# Determination of the strain along [1-100] under uniaxial stress that gives BaSi2 (CdI2 type) a specified mean nearest-neighbour distance

Calculations with r2SCAN in VASP 6.6.1 are used to find the strain along [1-100] under uniaxial stress that brings the mean nearest-neighbour distance of BaSi2 (CdI2 type) to 2.723 Å within 0.002 Å. Only the following settings can be evaluated: -3, -2, -1 and 0 %.

The starting point is −2 %. The result there is 2.709 Å. With the result too low, the next setting is chosen on the side indicated by physics: stretching a crystal usually moves its atoms apart. The run at −1 % returns 2.719 Å. As the last step was in the right direction but too small, the setting is advanced to 0 %. The result is 2.730 Å. The target of 2.723 Å lies between the results for the neighbouring settings −1 % and 0 %, but neither result is within the tolerance. The closest is −1 %, with 2.719 Å. A straight line between the two results reaches the target at about −0.6 %.

The runs described above are listed below in the order in which they were made.

```
strain (%)  mean nearest-neighbour distance (Å)
−2                                        2.709
−1                                        2.719
0                                         2.730
```